Picking a crystal by formation energy from crystals that contain titanium

Aim: find which of 11 crystals that contain titanium reaches a formation energy of −0.81 eV/atom, give or take 0.09 eV/atom. Method PBE, program CP2K, one crystal at a time.

Table of mean nearest-neighbour distance for the candidates, taken from earlier calculations:

```
candidate   structure  mean nearest-neighbour distance (Å)
HfTiSi4          C2/m                                 2.52
Ti5Al2C3         R-3m                                 2.26
TiInN2         P4/mmm                                 2.23
SrMgHfTiO6       Pmmm                                 2.14
Ti2SiGe        P4/mmm                                 2.74
ZrTiSi2         P-6m2                                 2.55
HfTiGe2          R-3m                                 2.64
TiTaGe2          P4mm                                 2.66
TiWMoSnS8         P-1                                 2.44
Ti2VSi6          Fmmm                                 2.60
TiSi3O8           R3m                                 1.64
```

In earlier results for crystals that contain titanium, mean nearest-neighbour distances and formation energies mostly rise together, a larger mean nearest-neighbour distance with a higher formation energy. That guides which candidate I try.

I begin with TiTaGe2 and get −0.27 eV/atom. Too high, so next a crystal with a smaller mean nearest-neighbour distance: TiWMoSnS8, at 2.44 Å. It gives −0.69 eV/atom. The linear estimate from the last two results is a mean nearest-neighbour distance of roughly 2.38 Å. The closest remaining candidate is Ti5Al2C3, at 2.26 Å. Result: −0.80 eV/atom. This is the crystal I was looking for, and the search ends after three runs.